Problem: for ZrTiSn2S8 (single layer), which biaxial strain in its plane brings the mean nearest-neighbour distance to 2.538 Å within 0.003 Å? Each trial is a PBE calculation in VASP 6.6.1. The available settings are limited to 0, +1, +2 and +4 %.

At 0 %, the first run gives 2.512 Å. With the value too low and given that stretching a crystal usually moves its atoms apart, the search moves to +1 %. Result: 2.520 Å. Drawing a straight line through the last two points puts the target near +3.2 %. We run the nearest setting, +4 %, and get 2.544 Å. The results at +1 % and +4 % bracket the target. The next run is at +2 %, in between, and gives 2.527 Å. No setting meets the tolerance. The target 2.538 Å lies between the results for the neighbours +2 % and +4 %, but neither is close enough. The nearer is +4 %, with 2.544 Å, and a straight line between the two reaches 2.538 Å at about +3.3 %.